# Finding the biaxial strain in its plane that gives W3MoSe6S2 (single layer) a target film height

We want to find the biaxial strain in its plane at which W3MoSe6S2 (single layer) has a film height of 3.446 Å, to within 0.007 Å, using PBE in VASP 6.6.1. Because runs can only be done at -3, -1.5, 0, +1.5 and +3 %, the question has to be settled at one of these settings.

Starting from +1.5 %, the result is 3.375 Å.

Because the result is too low and the trend is not yet known, a second calculation follows at 0 %, with 3.409 Å.

From a straight line through the previous two points, the target should lie at roughly −1.6 %. Running at the nearest setting, −1.5 %, gives 3.444 Å.

This meets the tolerance, and the search is finished.